**Which strain along [110] under uniaxial stress brings Cu3AsS4 (P-43m) to the wanted transverse strain**

At which strain along [110] under uniaxial stress does Cu3AsS4 (P-43m) reach a transverse strain of -0.31 %, within 0.06 %? I worked this out with r2SCAN calculations in the unnamed plane-wave code. Runs are possible at -2, -1, +1 and +2 % and at no setting in between.

First I tried +2 % and got -0.63 %. With the current value too low, and given that a crystal that is stretched in one direction usually shrinks across it, the sensible next step was -1 %. It produced 0.32 %. Going by a straight line through the last two points, about +1.0 % should hit the target. The nearest setting, +1 %, gave -0.32 %. That was close enough, so the search ended after three runs.